**A hunt through films with (0001) faces for a given work function**

There are 14 films with (0001) faces to choose from. We want one with a work function of 3.788 eV, give or take 0.060 eV. Each candidate is calculated in turn with PBE in GPAW 26.7.0. The mean nearest-neighbour distance of every candidate is already known from earlier calculations. Here they are.

| candidate | crystal structure | film | mean nearest-neighbour distance (Å) |
|---|---|---|---|
| LuSc(0001) | – | 11 Å, Sc at the surface | 3.2350 |
| WSi2(0001) | P6_222 | 13.3 Å | 2.5139 |
| Ag(0001) | hcp | 7.3 Å | 2.9198 |
| TaGe2(0001) | P6_222 | 6.8 Å | 2.6702 |
| Pt2Si3(0001) | P6_3/mmc | 18.2 Å | 2.4621 |
| Ga3Ni2(0001) | P-3m1 | 9.9 Å | 2.4476 |
| Al3Ni2(0001) | – | 12 Å, Ni at the surface | 2.4787 |
| Li(0001) | hcp | 7.6 Å | 2.9863 |
| In3Cd(0001) | P6_3/mmc | 10.8 Å | 3.2921 |
| Sc2Hf3Ta3(0001) | – | 10 Å, Ta at the surface | 2.8863 |
| InPb(0001) | – | 12 Å, In at the surface | 3.5096 |
| Ru3Re(0001) | P6_3/mmc | 8.7 Å | 2.5680 |
| Lu(0001) | hcp | 21.9 Å | 3.3883 |
| Co2Ag(0001) | – | 7 Å, Co at the surface | 2.7223 |

The choice follows a trend seen in earlier results for films with (0001) faces. In these crystals, the work function mostly falls as the mean nearest-neighbour distance rises. A larger mean nearest-neighbour distance usually means a smaller work function.

First up is Ru3Re(0001), with a work function of 4.932 eV. The result is above the target. We turn to a crystal with a larger mean nearest-neighbour distance: In3Cd(0001), at 3.2921 Å. Its result is 3.820 eV. This is the crystal the search was looking for.